Among 13 crystals that contain titanium, the aim is to find one with a bulk modulus of 222.7 GPa, within 8.0 GPa, by calculating the bulk modulus with PBEsol in VASP for one candidate after another. Earlier calculations provide the volume per atom for every candidate, as collected in the following table.

```
candidate,structure,volume per atom (Å³)
TiNbCu,P4/nmm,15.061
Ti3VC4,Pm-3m,9.582
TiNb2C3,P-3m1,10.652
TiMo3,Cmmm,15.363
Ti3AlGe,Pm-3m,19.804
TiAlC2,R-3m,9.797
HfTiSe2S2,C2,27.434
Mg2TiGeO6,R3,9.999
Ti6Co2NiW3,Cmmm,14.199
BaSrTiSnO6,F-43m,13.003
TiMo2CN2,P-6m2,9.828
TiGe,rock salt,16.891
Ti3Ru2Os,P-3m1,14.186
```

The choice is guided by earlier results for crystals that contain titanium: in these, a larger volume per atom mostly comes with a lower bulk modulus.

For Ti3AlGe, the first candidate, the result is 97.2 GPa. The value falls short, so the choice falls on a smaller volume per atom: BaSrTiSnO6 (13.003 Å³) yields 167.1 GPa. With the result below the target, TiAlC2 is chosen for its smaller volume per atom of 9.797 Å³. It gives 227.1 GPa. The crystal thus meets the target within the tolerance, and the search ended.